## Choice of share of Se replaced by S for a target band gap in GeSe (single layer)

I ask at which share of Se replaced by S the band gap of GeSe (single layer) reaches 0.94 eV, within 0.02 eV, and answer it with LDA calculations in GPAW. I can only run calculations at the following settings: 0, 25, 50, 75 and 100 %.

Beginning with 25 %, I get 0.89 eV. Too low. To find the direction I need a second point, and at 75 % I obtain 1.06 eV. From the last two runs, a straight line points to about 40 %. At 50 %, the nearest available setting, the result is 0.97 eV. No available setting meets the target. The neighbouring settings 25 % and 50 % give results on either side of 0.94 eV, and neither is close enough. I report 50 % as the closest, with 0.97 eV, and estimate by linear interpolation that the target would be reached at about 41 %.